The task is to find the biaxial strain in the (001) plane at which BaFe2As2 (I4/mmm) has a density of states near the Fermi level of 0.55 states/eV per atom, to within 0.01 states/eV per atom. The answer is sought through LDA calculations in VASP 6.6.1. Structural relaxation had been carried out earlier with PBEsol. Results can be obtained at -1.2, 0, +1.2 and +2.4 % and at no other setting.

At -1.2 %, the starting point, the result is 0.73 states/eV per atom. At the extreme setting used first, the value was too high. This leaves only the settings on one side to be tried. The run at +1.2 % gives 0.60 states/eV per atom. The straight line through the two most recent results meets the target at about +2.1 %. The nearest possible setting is +2.4 %, and it gives 0.55 states/eV per atom. The result meets the target within the tolerance, and the search stops here, after three runs.